### ZrGe2SnO6 (R3m): setting the band gap by biaxial strain in the (10-10) plane

For ZrGe2SnO6 (R3m), the biaxial strain in the (10-10) plane is varied until the band gap reaches 2.111 eV, within 0.005 eV. Each value comes from PBEsol in VASP. Settings available for runs: -1, 0, +1 and +2 %. Intermediate values are not covered.

The first run, at 0 %, gives 2.202 eV. The value is too high. With a single point the direction is unclear, so we try -1 %, which gives 2.214 eV. The last step went the wrong way, so the next run is at +1 %, on the other side. It gives 2.165 eV. Not far enough yet. Going further, to +2 %, gives 2.111 eV. This meets the target of 2.111 eV within tolerance, and the search ends after four runs in total.